Search over biaxial strain in the (0001) plane for a target in-plane stress in GaInSb2 (R3m)

The aim here is to find the biaxial strain in the (0001) plane at which the in-plane stress of GaInSb2 (R3m) reaches -2.01 GPa within 0.20 GPa, using PBEsol calculations in VASP. Runs are available at -2, -1, +1 and +2 % and at no other settings, which means the setting in question can only be one of these.

A first calculation at -1 % yields -1.01 GPa. It is known that more stretching needs more tensile stress. With the current value too high, this pointed the search toward -2 %, and the run there gave -2.09 GPa. Since the value is within the tolerance, the search ends at this run, having used two runs in total. By interpolation between the runs, exactly -2.01 GPa would fall at about -1.93 %.